Calculations with MACE-MPA-0 in MACE show at which share of Si replaced by Ge the density of Si3N4 (P6_3/m) comes to 4.63 g/cm³, within 0.10 g/cm³. The available settings are 0, 16.7, 66.7, 83.3 and 100 %. No others can be used.

The search begins at 100 %, with a result of 5.13 g/cm³. The search started from an extreme setting. That run gave a value that was too high. All remaining settings therefore lie on one side. The next choice was 66.7 %, which gave 4.56 g/cm³. The value falls within the tolerance. The search took two runs in all.